**Finding the strain along [100] under uniaxial stress at which ZrHfO4 (P2_1/m) reaches a chosen minimum direct gap**

Calculations with PBEsol in GPAW are used to find out which strain along [100] under uniaxial stress brings the minimum direct gap of ZrHfO4 (P2_1/m) to 4.314 eV, to within 0.004 eV. It should be kept in mind that runs are possible only at -1, -0.5, 0, +0.5 and +1 %.

A first run is made at 0 %, and it gives 4.303 eV.

This is lower than the target. To see which direction helps, a second run is made at -0.5 %, with a result of 4.254 eV.

Because the last step was in the wrong direction, +1 %, on the opposite side, is tried next. It gives 4.323 eV.

With the target between the results for 0 % and +1 %, the setting +0.5 % is tried next. It gives 4.313 eV.

This is within the tolerance of the target, so the search ends here.

Interpolation between the runs gives about +0.550 % as the setting for exactly 4.314 eV.